**Strain along [110] under uniaxial stress needed to reach a target mean nearest-neighbour distance in ScHf4N5 (I4/m)**

Using SevenNet-l3i5 in SevenNet, we determine at which strain along [110] under uniaxial stress the mean nearest-neighbour distance of ScHf4N5 (I4/m) comes to 2.2466 Å, within 0.0020 Å. Calculations are available only at the following settings: -3, -2, -1 and 0 %.

The first run, at -2 %, gives 2.2353 Å. Because stretching a crystal usually moves its atoms apart, a result that is too low tells us which side to search on. The next run uses 0 % and gives 2.2555 Å.

A linear estimate from the last two results puts the target near -0.9 %. We run the closest available setting, -1 %, and obtain 2.2471 Å. This is within the tolerance, so the search ends here.